The question for this part of the work was which of 13 crystals of four elements reaches a Debye temperature of 617.4 K, within 10.0 K. We answered it with SevenNet-l3i5 calculations in SevenNet, one candidate after another.

As a starting point, the mean nearest-neighbour distance of each candidate, obtained in earlier calculations, is given in the table below.

| candidate | structure | mean nearest-neighbour distance (Å) |
|---|---|---|
| Ba2ZrRuO6 | Fm-3m | 2.2215 |
| SnPb2TeSe2 | P-3m1 | 3.1074 |
| ScGaSnO5 | P2/m | 1.9681 |
| ZrSi2SnO8 | I-4m2 | 1.7269 |
| TiTaWSi6 | P2 | 2.5482 |
| Ti2Ta3NbN6 | P-6m2 | 2.1838 |
| LaGa2BiO6 | P4/mmm | 2.1111 |
| CoNiSbAs | P3m1 | 2.4623 |
| Ni3IrSi3Ge | Pm | 2.3350 |
| Ta2W2Si7Ge | Imm2 | 2.6588 |
| Ti3Nb3Si2C4 | P3m1 | 2.2505 |
| LaLuAl2O6 | Fm-3m | 2.0293 |
| Li2TaNbSe6 | R-3 | 2.6033 |

The selection was guided by the trend seen earlier for crystals of four elements, in which a larger mean nearest-neighbour distance mostly comes with a lower Debye temperature. The first candidate was ScGaSnO5, whose Debye temperature came out as 492.6 K. As that fell short of the target, ZrSi2SnO8 followed, a crystal with a smaller mean nearest-neighbour distance (1.7269 Å), and it gave 623.9 K. That matches the target of 617.4 K, and the search was complete.